We sought, among 8 crystals that contain silver, a crystal with a mean nearest-neighbour distance of 1.87 Å, within 0.01 Å. The mean nearest-neighbour distance was calculated for one candidate at a time with PBE in GPAW. The table below lists the candidates together with their mean atomic mass, which is known in advance.

\begin{tabular}{lr}
\hline
candidate & mean atomic mass (u) \\
\hline
CaAgP (P-62m) & 59.6 \\
Ag3Pb (Fm-3m) & 132.7 \\
CuAgIrMo (P3m1) & 114.9 \\
Al2CuAg (P3m1) & 56.3 \\
Ag2AuSn (Pmm2) & 132.9 \\
AgPt (P3m1) & 151.5 \\
CaLiAlAg (F-43m) & 45.5 \\
AgGeF6 (P-1) & 36.8 \\
\hline
\end{tabular}

The choice of the next candidate draws on earlier results for crystals that contain silver, in which a higher mean atomic mass was mostly accompanied by a larger mean nearest-neighbour distance.

The first candidate is CaAgP, for which the mean nearest-neighbour distance comes out at 2.77 Å. The value lies above the target. The next candidate, AgGeF6, has a lower mean atomic mass of 36.8 u and yields 1.87 Å. Its value matches the target of 1.87 Å within the tolerance, so this is the crystal being looked for.